Adjustment of the mean nearest-neighbour distance of Co7Ir (P-6m2) by variation of the biaxial strain in the (0001) plane

It is to be determined at which biaxial strain in the (0001) plane a mean nearest-neighbour distance of 2.4324 Å ± 0.0006 Å is obtained for Co7Ir (P-6m2). PBEsol calculations are run in VASP for this. Runs may be carried out at -1.5, 0, +1.5 and +3 %, and at no other settings.

A starting run at 0 % yields 2.4376 Å. Because stretching a crystal usually moves its atoms apart, a value that is too high indicates on which side the next setting should lie. The setting -1.5 % was taken and yielded 2.4322 Å. The target of 2.4324 Å is reached within the tolerance. No further settings were tried.